Selecting among crystals that contain silver by band gap

To find which of 8 crystals that contain silver has a band gap of 0.18 eV within 0.04 eV, candidates are calculated singly with LDA in PySCF 2.15.1. The crystal structures were relaxed beforehand with r2SCAN.

The table lists the known mean atomic mass of every candidate.

| candidate | mean atomic mass (u) |
|---|---|
| Ta5Ag3 (C2/m) | 154 |
| Ag3PSe4 (Pmn2_1) | 84 |
| In3Ag3Bi2 (Pm) | 136 |
| Al2AgAuO4 (P-6m2) | 53 |
| InCuAg2 (Pmm2) | 99 |
| InCuAgAu (Pmm2) | 121 |
| Al2CuAgO4 (P-6m2) | 36 |
| AlAgS2 (P6_3/mmc) | 50 |

The choice among crystals that contain silver is guided by earlier results. Within crystals that contain silver, a higher mean atomic mass mostly comes with a smaller band gap.

The search starts with InCuAg2, which gives 0.00 eV. The result falls short of the target. Ag3PSe4, whose mean atomic mass is lower at 84 u, follows and gives 0.21 eV. This is the crystal that was looked for, and the search ends.